We searched 13 crystals that contain aluminium for a crystal whose Debye temperature equals 324.10 K to within 7.00 K, calculating one candidate at a time with GFN1-xTB in tblite 0.8.0. The mean nearest-neighbour distance of each candidate, known from earlier calculations, is listed below.

| candidate | structure | mean nearest-neighbour distance (Å) |
|---|---|---|
| Al8As7P | Pmm2 | 2.4021 |
| Al3AsP2 | P-4m2 | 2.3945 |
| AlGa2AsP2 | C222_1 | 2.4170 |
| Al6SbAsP4 | C222 | 2.3980 |
| Al2Ga3InAs5P | Cm | 2.4271 |
| AlGaIn6P8 | Pm | 2.5106 |
| AlGa3As2P2 | Pm | 2.4176 |
| AlGaAsP | I2_12_12_1 | 2.4040 |
| Al6GaBP8 | F-43m | 2.3169 |
| Al3AsP2 | I-4m2 | 2.3928 |
| AlB4AsN4 | Cm | 1.5287 |
| AlB5As2P4 | P3m1 | 1.9662 |
| AlGa2InAsP3 | Pm | 2.4192 |

The choice was guided by earlier results for crystals that contain aluminium, in which a larger mean nearest-neighbour distance mostly went with a lower Debye temperature. The search began with AlGaAsP, which gave 353.17 K. The result was too high, so a crystal with a larger mean nearest-neighbour distance was chosen next: Al2Ga3InAs5P, with a mean nearest-neighbour distance of 2.4271 Å. It gave 277.08 K. As the last result was too low, the search moved to a smaller mean nearest-neighbour distance and took AlGa2AsP2 (2.4170 Å), giving 355.77 K. Since the value exceeded the target, the next candidate had a larger mean nearest-neighbour distance. This was AlGa2InAsP3 (2.4192 Å), which gave 327.80 K. This crystal was therefore the one sought, and the search ended.